Dependence of the density of SiC (P3m1) on biaxial strain in the (11-20) plane

This section determines the biaxial strain in the (11-20) plane for which the density of SiC (P3m1) is 3.273 g/cm³ within 0.010 g/cm³. All runs use BEEF-vdW in VASP 6.6.1. Runs are available at -1.5, 0, +1.5 and +3 % and at no intermediate or further settings.

Starting at 0 %, the calculated value is 3.186 g/cm³.

So far the result is too low. From physics, stretching a crystal usually lowers its density. Accordingly, −1.5 % was run next, and it gave 3.268 g/cm³.

At −1.5 %, the result of 3.268 g/cm³ meets the target of 3.273 g/cm³. In total two runs were needed.